## Which of the crystals that contain tin has the wanted minimum direct gap

A minimum direct gap of 1.289 eV, within 0.060 eV, is wanted from one of 14 crystals that contain tin. Calculations with r2SCAN in VASP test the candidates one after another. rVV10 was used for the relaxation that preceded these calculations. The mean atomic mass of every candidate is known in advance. It is listed below.

```json
[
  {"candidate": "CdSnSeS (R3m)", "mean atomic mass (u)": 86},
  {"candidate": "SnS (Pnma)", "mean atomic mass (u)": 75},
  {"candidate": "GeSnSe2S2 (P3m1)", "mean atomic mass (u)": 69},
  {"candidate": "GeSnTeSe (R3m)", "mean atomic mass (u)": 99},
  {"candidate": "HfSnSe2S2 (P3m1)", "mean atomic mass (u)": 87},
  {"candidate": "Ge3SnTe2Se2 (Pm)", "mean atomic mass (u)": 94},
  {"candidate": "GeSnO4 (P-3m1)", "mean atomic mass (u)": 43},
  {"candidate": "SnO (P4/nmm)", "mean atomic mass (u)": 67},
  {"candidate": "GeSnS4 (P-3m1)", "mean atomic mass (u)": 53},
  {"candidate": "SnPbTeSe (R3m)", "mean atomic mass (u)": 133},
  {"candidate": "CdSnO2 (P4mm)", "mean atomic mass (u)": 66},
  {"candidate": "ZnSnO2 (P4mm)", "mean atomic mass (u)": 54},
  {"candidate": "Sn4TeSeS2 (Pm)", "mean atomic mass (u)": 93},
  {"candidate": "In2CdSnO4 (P4mm)", "mean atomic mass (u)": 66}
]
```

Earlier results for crystals that contain tin link the two properties: a higher mean atomic mass usually means a smaller minimum direct gap. We use this to choose. Starting with GeSnSe2S2, we obtain 0.852 eV. This lies below the target. We move to a lower mean atomic mass and pick GeSnS4 (53 u). It gives 1.301 eV. So this crystal is the one. The search took two runs.